Dependence of the transverse strain of HfSiC2 (R3m) on strain along [0001] under uniaxial stress

The question addressed here is at which strain along [0001] under uniaxial stress the transverse strain of HfSiC2 (R3m) comes to -0.7 % within 0.1 %. Calculations with MACE-MPA-0 in MACE provide the answer. Runs can be carried out at -2, -1, +1 and +2 %, and at no other setting.

The first run, at -2 %, gives 0.7 %.
Physical reasoning fixes the next step. The present value is too high, and a crystal that is stretched in one direction usually shrinks across it, so the search continues with +1 %, giving -0.3 %.
A straight line through the last two runs reaches the target at about +2.2 %. The nearest available setting is +2 %, which gives -0.6 %.
This value lies within the tolerance of the target, so the search stops here.